Cr3PtN (Pm-3m): setting the net spin moment per atom by changing the biaxial strain in the (111) plane

This search looks for the biaxial strain in the (111) plane at which the net spin moment per atom of Cr3PtN (Pm-3m) comes to 0.32 μB, within 0.01 μB. Each run uses PBE in VASP 6.6.1. Only the values 0, +1.2, +2.4 and +3.6 % can be sampled in the calculations.

The starting point is 0 %. It gives 0.28 μB. Run one used the outermost setting, and the value came out too low. The remaining settings are all on one side. The search moved to +1.2 %. This run gave 0.32 μB. The result is within the tolerance, so the search stops. In total we made two runs.